# Searching films with (001) faces for a target density of states near the Fermi level

Among 12 films with (001) faces, we look for a crystal whose density of states near the Fermi level equals 0.881 states/eV per atom within 0.020 states/eV per atom. Each candidate is calculated in turn with r2SCAN+rVV10 in the unnamed plane-wave code.

Earlier calculations provide the mean nearest-neighbour distance for every candidate, as the following table shows.

```
candidate     crystal structure                     film  mean nearest-neighbour distance (Å)
NiSn(001)                  Pnma                    8.7 Å                                 2.52
Th2SnSb(001)                  –  13 Å, Sn at the surface                                 3.14
Th2SbAs(001)                  –  13 Å, As at the surface                                 3.05
Hf2Cd(001)               I4/mmm                    6.9 Å                                 3.07
Hf2TiC3(001)             I4/mmm                   13.5 Å                                 2.19
Th2BiSb(001)                  –  13 Å, Bi at the surface                                 3.17
NiSi(001)                  Pnma                   11.0 Å                                 2.26
Ga4Ni3(001)                C2/m                   13.7 Å                                 2.37
ThSb(001)             rock salt                   12.6 Å                                 3.15
ZrRuP(001)                 Pnma                   10.9 Å                                 2.48
ZrAg(001)                P4/nmm                   19.6 Å                                 2.88
Cu(001)                     fcc                   19.6 Å                                 2.50
```

We rely on earlier results for films with (001) faces, in which a larger mean nearest-neighbour distance mostly accompanies a higher density of states near the Fermi level, to select among the candidates.

The search begins with NiSi(001), which yields 0.347 states/eV per atom. This is too low, so we turn to a crystal with a larger mean nearest-neighbour distance: ZrAg(001), with 2.88 Å, gives 0.867 states/eV per atom. With 0.867 states/eV per atom, ZrAg(001) satisfies the target of 0.881 states/eV per atom, and the search ends after two runs.